At what strain along [001] under uniaxial stress does the density of BeGeP2 (I-42d) come to 3.448 g/cm³, within 0.005 g/cm³? Calculations with PBEsol in GPAW answer this. The available settings are limited to -3, -1.5, 0, +1.5 and +3 %.

At −3 %, the first calculation yields 3.473 g/cm³. Our current value is too high, and stretching a crystal usually lowers its density. The search therefore moves to −1.5 %, which gives 3.451 g/cm³. The result is close enough to the target, so we are done after two runs.